# Locating the biaxial strain in its plane at which MoSe2 (single layer) reaches a target mean nearest-neighbour distance

The question is which biaxial strain in its plane brings the mean nearest-neighbour distance of MoSe2 (single layer) to 2.505 Å, within 0.002 Å. Calculations with PBEsol in GPAW 26.7.0 answer it. Runs are available only at -3, -1.5, 0, +1.5 and +3 %.

Run 1 at +1.5 % yields 2.525 Å.
The last result was too high. Given that stretching a crystal usually moves its atoms apart, -1.5 % is chosen next. It yields 2.506 Å.
The result lies within tolerance. Total: two runs.